### Tuning the lattice parameter a of Ag (fcc) through the share of Ag replaced by Pt

To find the share of Ag replaced by Pt at which Ag (fcc) attains a lattice parameter a of 4.0753 Å, within 0.0010 Å, we performed a series of r2SCAN calculations with VASP. Since runs are possible only at 0, 3.7, 6.25 and 12.5 %, the answer is restricted to these values.

At 3.7 %, the initial run gives 4.0993 Å. With the value above the target and only one run available, we probed the dependence with a calculation at 12.5 %, which gives 4.0758 Å. This is close enough to the target of 4.0753 Å to fall within the tolerance, which ended the search.